At which pressure does the volume per atom of InNi2Sb (Heusler) come to 14.76 Å³, within 0.04 Å³? This is answered by PBEsol calculations carried out in VASP. Only 0, 2, 4, 6 and 8 GPa are supported as settings for new runs.

The first run, at 0 GPa, gives 15.65 Å³. It is known that pressure lowers the volume per atom. With the current value too high, 4 GPa was therefore chosen next, and 15.19 Å³ was obtained. From a straight line through the last two results, the target is expected at about 7.7 GPa. The run at 8 GPa, the nearest possible, gives 14.79 Å³. This is within the tolerance, and the search ends.